### Screening crystals of space group Cmm2 for a target formation energy

Among 11 crystals of space group Cmm2, one with a formation energy of -2.262 eV/atom to within 0.080 eV/atom is sought. Candidates are calculated one after another, using r2SCAN in VASP 6.6.1.

The candidates and their mean nearest-neighbour distance, known from earlier calculations, are as follows.

```
candidate,mean nearest-neighbour distance (Å)
TaVW2O8,1.956
ZrGeSn2O8,1.972
Nb2WMoSi8,2.633
V2WMoSi8,2.555
TaAgW2,2.735
Hf2WMoSi8,2.620
TaAu3Te2S2,2.493
Nb2MoO8,1.842
Mg3Zn3Cd2Te8,2.724
Be3CdTe2S2,2.301
Ta2WMoSi8,2.630
```

Within crystals of space group Cmm2, earlier results associate a larger mean nearest-neighbour distance mostly with a higher formation energy, which guides the choice. For the first candidate, TaAgW2, the formation energy comes out as 0.237 eV/atom. The result is too high. The next candidate therefore has a smaller mean nearest-neighbour distance: TaVW2O8, at 1.956 Å, which gives -2.419 eV/atom. From the last two results, a linear estimate locates the target at a mean nearest-neighbour distance of about 2.002 Å. ZrGeSn2O8, at 1.972 Å, is the closest candidate left and gives -2.298 eV/atom. The value is within the tolerance of the target, so this is the crystal that was looked for, and three runs were needed.